# Worked example: which of the crystals that contain zinc has the wanted band gap

We are given 16 crystals that contain zinc. We look for one whose band gap equals 2.61 eV to within 0.10 eV. Each candidate is calculated separately with PBEsol in Quantum ESPRESSO 7.5. The geometries used here come from an earlier relaxation with PBE.

We already have the mean atomic mass for each crystal. It is shown in the table.

```
candidate     structure  mean atomic mass (u)
ZnCdO2              R3m                  52.4
Zn2BeTeS2          Imm2                  55.2
Zn4CdS5             R3m                  53.4
ZnIn2O4          spinel                  51.3
ZnCdTe2            P3m1                 108.2
Mg3ZnO4           P-43m                  25.3
TiZn2          P6_3/mmc                  59.5
MgZnS2           Pmc2_1                  38.5
ZnHgTeS             R3m                 106.4
Zn3Cd5SeS7          R3m                  66.3
MgZn2TeS2          Imm2                  57.8
La2MgZn          P4/mmm                  91.9
ZnCd3Sn2Se5S       P3m1                  88.9
ZnCr2S4          spinel                  42.5
MgZn3O4              Cm                  35.6
Cu2ZnSnSe4          I-4                  78.4
```

We can use a trend found in earlier results for crystals that contain zinc. In these crystals, the band gap is mostly smaller where the mean atomic mass is higher. That guides our choice.

First we take ZnHgTeS. Its band gap is 0.00 eV. This is too low. So we choose a crystal with a lower mean atomic mass: Mg3ZnO4, with 25.3 u. It gives 2.57 eV. The value matches the target within the tolerance. This crystal is the one sought, found after two runs.